## Which biaxial strain in the (0001) plane brings the density of LiNO3 (R-3c) to its target value

At what biaxial strain in the (0001) plane does the density of LiNO3 (R-3c) come to 2.338 g/cm³, within 0.006 g/cm³? To answer this, we ran calculations with PBEsol in ABINIT at a sequence of settings. The set of settings we were able to run comprises 0, +0.8, +1.6 and +2.4 % and nothing else.

At 0 %, the first calculation returned 2.408 g/cm³. Since stretching a crystal usually lowers its density, and the value found so far was too high, the search shifted to +0.8 %, where the result was 2.379 g/cm³. A linear estimate from the latest two points places the target at roughly +1.93 %, and the run at the nearest setting, +1.6 %, returned 2.350 g/cm³. The last step went in the right direction but not far enough, so we continued further to +2.4 %, which gave 2.321 g/cm³. The search ended without a setting that meets the tolerance. The target of 2.338 g/cm³ lies between the results for the neighbouring settings +1.6 % and +2.4 %, but neither comes close enough, and the nearer of the two is +1.6 % with 2.350 g/cm³. A straight line between the two results reaches the target at about +1.93 %.